Using mBJ in VASP, I searched for the pressure at which Al2InF9 (P4/mmm) has a minimum direct gap of 9.23 eV, with a tolerance of 0.04 eV. The crystal structures had already been relaxed with PBEsol before these calculations were done. It should be said that runs could only be carried out at 0, 1.5, 3 and 6 GPa, and no intermediate settings were considered.

The first run, at 0 GPa, gives 8.86 eV. The first run used the setting at one end of the available range, and the value it gave was too low. This meant that only the settings on one side of it were left to try, so the next run used 3 GPa, which gave 9.24 eV.

This meets the target: at 3 GPa the value is 9.24 eV, after two runs in total. If the runs are interpolated, a value of exactly 9.23 eV would occur at roughly 2.92 GPa.